## Adjustment of pressure to reach a set volume per atom for Ta2Co3Mo3 (Amm2)

The aim was to find the pressure at which the volume per atom of Ta2Co3Mo3 (Amm2) reached 14.19 Å³, within 0.03 Å³. This was determined by calculations with PBE in VASP. Only the settings 0, 3, 6 and 9 GPa were open to calculation.

A first calculation at 9 GPa yielded 14.01 Å³. It was known that pressure lowers the volume per atom. As the value was too low, 3 GPa was chosen next, and it gave 14.36 Å³. A linear estimate from the last two runs gave about 5.9 GPa, and the calculation was therefore made at 6 GPa, the nearest setting, yielding 14.18 Å³. This lay within the tolerance, and no further settings were tried.